Screening crystals of space group Pmc2_1 for a target minimum direct gap

The question was which of 12 crystals of space group Pmc2_1 had a minimum direct gap of 0.78 eV, within 0.10 eV. The minimum direct gap was calculated for one candidate at a time with PBE in VASP 6.6.1. Earlier calculations had provided the formation energy for every candidate. These values are given in the following table.

| candidate | formation energy (eV/atom) |
|---|---|
| LuNbO4 | −3.0230 |
| GaAlN2 | −0.9357 |
| YNbO4 | −3.0518 |
| TaNbAg2S6 | −0.6321 |
| LiTeH | −0.4109 |
| GaInP2 | −0.3035 |
| GaAlSb2 | −0.1442 |
| MgZnGe2O6 | −1.7482 |
| ZrGeO4 | −2.3713 |
| CaF2 | −3.7491 |
| TaNbAu2S6 | −0.5674 |
| TaNbCu2S6 | −0.7596 |

Earlier results for crystals of space group Pmc2_1 showed that those with a higher formation energy mostly had a smaller minimum direct gap, and this guided the choice of candidates. For the first candidate, CaF2, the calculation gave a minimum direct gap of 6.64 eV. The value exceeded the target, and GaAlSb2, whose formation energy of −0.1442 eV/atom was higher, was calculated next. It gave 0.35 eV. Based on a linear estimate from the last two results, the target corresponded to a formation energy of about −0.3906 eV/atom. Next came LiTeH, the nearest remaining candidate (−0.4109 eV/atom), which gave 2.10 eV. A linear estimate from the last two results put the target near a formation energy of −0.2097 eV/atom. The closest remaining candidate was GaInP2 (−0.3035 eV/atom), which gave 0.83 eV. This was the crystal that had been sought, and the search ended there.